### On the biaxial strain in the (001) plane at which Hf2TaNbC4 (C2/m) attains a prescribed in-plane stress

We seek the biaxial strain in the (001) plane at which Hf2TaNbC4 (C2/m) attains an in-plane stress of 9.154 GPa, within 2.000 GPa, using PBEsol calculations in VASP 6.6.1. Calculations are, however, available only at -3, -1.5, +1.5 and +3 %, so the answer must be drawn from these settings alone.

Starting at -3 %, one obtains -22.859 GPa. It is known that more stretching needs more tensile stress. As the result obtained so far is too low, the search moves accordingly to +1.5 %, where the value is 9.331 GPa. With the target met to within the tolerance, nothing further is required. An interpolation between the calculated points puts the exact value of 9.154 GPa at roughly +1.48 %.